The density of Rb2CuSbCl6 (P-3m1) depends on the pressure. The setting at which it reaches 3.74 g/cm³, within 0.04 g/cm³, is located here by calculations with PBEsol in Quantum ESPRESSO 7.5. The available settings are restricted to 0, 1.5, 3, 4.5 and 6 GPa, and no intermediate values can be computed.

The first run, at 3 GPa, gives 3.93 g/cm³. The next run uses 0 GPa and gives 3.50 g/cm³. This setting was chosen because the value so far was too high, and pressure raises the density.

According to a straight line through the last two points, the target lies at about 1.7 GPa. Of the available settings, 1.5 GPa is nearest. It yields 3.75 g/cm³. This value lies within the tolerance, so no further runs are needed.